The mean nearest-neighbour distance as a criterion for choosing among crystals that contain mercury

The task is to find a crystal with a mean nearest-neighbour distance of 2.5264 Å, within 0.0300 Å, among 12 crystals that contain mercury. Each candidate is calculated separately with PBE in VASP.

The mean atomic mass of every candidate is already known. The table lists it.

```
candidate,mean atomic mass (u)
Hg2MoO4 (I4/mmm),80
CaLa4HgSe8 (I-4),102
Mg2Cd3Hg3S8 (P222),78
HgPbSe2 (R-3m),141
Mg2Hg2SeS3 (P3m1),78
MgHg4Te4Se (I-4),142
HgPb3S4 (R-3m),119
Zn2Cd2HgS5 (R3m),72
TmHg (CsCl type),185
Mg3ZnHg2Se6 (P3m1),84
Hg2B (rutile),137
HgPb2TeSe2 (Immm),150
```

For crystals that contain mercury, previous results link the two properties. A higher mean atomic mass usually comes with a larger mean nearest-neighbour distance. This guides the choice.

For HgPb2TeSe2, the first candidate, the calculation yields 3.0593 Å.

Too high a result points to a crystal with a lower mean atomic mass. The choice is Mg3ZnHg2Se6, with 84 u. It yields 2.5933 Å.

Since the value is too high, the next candidate should have a lower mean atomic mass. For Mg2Cd3Hg3S8 (78 u), the result is 2.5135 Å.

The tolerance is satisfied. The search ends with this crystal.